Which of 10 crystals of four elements has an effective electron mass of 0.83 mₑ, within 0.03 mₑ? The effective electron mass is calculated with r2SCAN in VASP 6.6.1, one candidate at a time.

From earlier calculations we already know the minimum direct gap of every candidate. These values are collected in the following table.

| candidate | structure | minimum direct gap (eV) |
|---|---|---|
| HfTiPb3O7 | I4mm | 2.1 |
| Zn5TeSe2S2 | I-4m2 | 1.7 |
| AlTlCdTe4 | I-4 | 0.9 |
| MgCdMo2O8 | P2 | 2.8 |
| Ba3Zr2HfO9 | P4/mmm | 4.0 |
| TiCd2SiO6 | Fm-3m | 1.2 |
| LaMgAlO4 | I4mm | 3.5 |
| YSc2InN4 | Pmm2 | 1.2 |
| Al5InSb5As | Cm | 1.0 |
| Y2ScInN4 | P2/m | 1.2 |

Among crystals of four elements, a larger minimum direct gap mostly goes with a larger effective electron mass, according to earlier results. This helps us choose the next candidate.

1. Starting with Y2ScInN4, we find an effective electron mass of 0.32 mₑ.
2. Since the value is too low, we look for a larger minimum direct gap. HfTiPb3O7, at 2.1 eV, gives 0.83 mₑ.

We have found the crystal we were looking for, which ends the search.